# Search among crystals of space group I-42m for a target formation energy

This section searches 12 crystals of space group I-42m for a formation energy of -0.61 eV/atom, within 0.10 eV/atom. Calculations are done individually with GPAW 26.7.0, using PBEsol. The table below gives the mean atomic mass for each candidate.

```
candidate   mean atomic mass (u)
Zr2HfTiO8                   44.7
KYTi2O6                     32.0
Si5Sn3                      62.1
Al4SbAs3                    56.8
Na2FeSnS4                   43.6
HfAl2PbO6                   53.6
In4BiP3                     95.1
Au3AsSe4                   122.7
NaAg2PS4                    49.7
ZrHf2SnSe8                  99.9
Ga3InTe4                   104.3
SrNbAl2O6                   33.0
```

The selection uses a trend from earlier results for crystals of space group I-42m: where the mean atomic mass is higher, the formation energy is mostly higher.

Starting with Ga3InTe4, the result is -0.20 eV/atom. Since the value is above the target, In4BiP3 is chosen next for its lower mean atomic mass of 95.1 u. It yields -0.11 eV/atom. For In4BiP3, the value shifted in the wrong direction. The mean atomic mass therefore does not determine the result alone, and further candidates are needed. Since the value is above the target, Si5Sn3 is chosen next for its lower mean atomic mass of 62.1 u. It yields 0.28 eV/atom. The result for Si5Sn3 does not follow the trend in mean atomic mass. The search is continued with this in mind. Since the value is above the target, Na2FeSnS4 is chosen next for its lower mean atomic mass of 43.6 u. It yields -0.65 eV/atom. The result matches the target, which identifies this crystal as the one sought and ends the search.